The question addressed here is at which biaxial strain in the (0001) plane the maximum zone-centre phonon frequency without LO shift of Cd2HgSeS2 (P3m1) reaches 286.09 cm⁻¹, within 0.50 cm⁻¹, and it is answered by r2SCAN calculations in VASP 6.6.1. Calculations are available only at -0.8, 0, +0.8 and +1.6 %, so the answer can be given only in terms of these settings.

Starting at 0 %, the first run returns 282.28 cm⁻¹.

Since the result is too low and the direction of change is not yet known, a second run is carried out at −0.8 %, which yields 286.04 cm⁻¹. This lies within the tolerance of the target, and the search therefore ends here.